**Finding the share of Mg replaced by Cd that gives MgCN2 (R-3m) a target mean nearest-neighbour distance**

We search for the share of Mg replaced by Cd at which the mean nearest-neighbour distance of MgCN2 (R-3m) reaches 1.4714 Å within 0.0020 Å, computing each run with PBEsol in VASP 6.6.1. The setup permits runs at 0, 33.3, 66.7 and 100 %. No intermediate or further settings enter the calculation.

We begin with a run at 33.3 %. It gives 1.4867 Å.

The result exceeds the target. We test 100 % to learn which way the value moves and get 1.5168 Å.

Since the last step worsens the result, we cross to 0 % and find 1.4711 Å.

The target is met at 0 %, with 1.4711 Å. In total we use three runs.